Finding a target effective electron mass among crystals that contain chlorine

Among 11 crystals that contain chlorine, the question is which has an effective electron mass of 0.536 mₑ, within 0.030 mₑ. To answer it, candidates are calculated in turn with mBJ in VASP. All structures were first relaxed with r2SCAN. Only then were the listed properties calculated, with a different method. Earlier calculations give the band gap for every candidate, as listed below.

```
candidate                   band gap (eV)
Cs2LiInCl6 (R-3m)                     4.8
Ca2Cl2O (Cmmm)                        4.8
Cs2AgBiCl6 (Fm-3m)                    2.7
Tl2AgBiCl6 (Fm-3m)                    2.5
Sr2Cl2O (Cmmm)                        4.7
Cs2LiLuCl6 (R-3m)                     6.8
Ga4Cl7 (R-3m)                         3.6
CaCl2 (Pnnm)                          6.7
K3Sb2Cl9 (P321)                       3.0
CsZnCl3 (cubic perovskite)            3.6
Tl2SnCl6 (Fm-3m)                      3.2
```

Earlier data on crystals that contain chlorine show a tendency that helps here. Those with a larger band gap mostly also have a larger effective electron mass, and the next candidate is chosen accordingly.

For Cs2LiInCl6, the first candidate, the calculated effective electron mass is 1.171 mₑ.

The value is too high. A smaller band gap should help, so Tl2AgBiCl6 (2.5 eV) is next. Its result is 0.479 mₑ.

A linear estimate through the last two results gives a band gap of about 2.7 eV. Next is Cs2AgBiCl6, with 2.7 eV, the closest among the remaining candidates. The result is 0.492 mₑ.

The result falls short, and the next choice is K3Sb2Cl9, whose band gap of 3.0 eV is larger. It yields 1.131 mₑ.

After four runs, the search ends without a match. The results so far and the rule that guided the search place the wanted crystal at a band gap between 2.7 eV and 3.0 eV, yet none of the untried candidates falls in that range. The closest result was that of Cs2AgBiCl6, at 0.492 mₑ.